# Adjusting biaxial strain in the (001) plane to reach a chosen density in AlGa3Sb3As (Amm2)

Target: a density of 4.98 g/cm³ for AlGa3Sb3As (Amm2), within 0.01 g/cm³. To get there, the biaxial strain in the (001) plane is changed and each run is calculated in the chgnet package with CHGNet 0.3.0. We can set up runs at -1.2, 0, +1.2 and +2.4 % and at no other setting.

First run at 0 %: 5.01 g/cm³.

Current value too high. As stretching a crystal usually lowers its density, +2.4 % is the setting to try now. It gives 4.96 g/cm³.

Drawing a straight line through the two latest results points to roughly +1.4 %. At +1.2 %, the nearest setting, the value is 4.98 g/cm³.

Close enough to 4.98 g/cm³. Stopped after three runs.

In the order they were carried out, the runs were as follows.

| strain (%) | density (g/cm³) |
|---|---|
| 0 | 5.01 |
| 2.4 | 4.96 |
| 1.2 | 4.98 |